We searched for the biaxial strain in the (001) plane that brought the minimum optical phonon frequency of CeO2 (fluorite) to 268.5 cm⁻¹, to within 2.0 cm⁻¹, using PBEsol calculations in VASP. Only a fixed set of settings was available for the simulations: -2, -1, 0, +1 and +2 %.

At 0 %, the starting point, the result was 279.8 cm⁻¹. That was too high, and a single run could not show which way to go, so a second run followed at −1 %. It gave 290.5 cm⁻¹. A linear estimate from the last two runs put the target near +1.1 %, so the run was made at +1 %, the closest setting available. It gave 268.0 cm⁻¹. That was close enough to 268.5 cm⁻¹, and the search ended after three runs.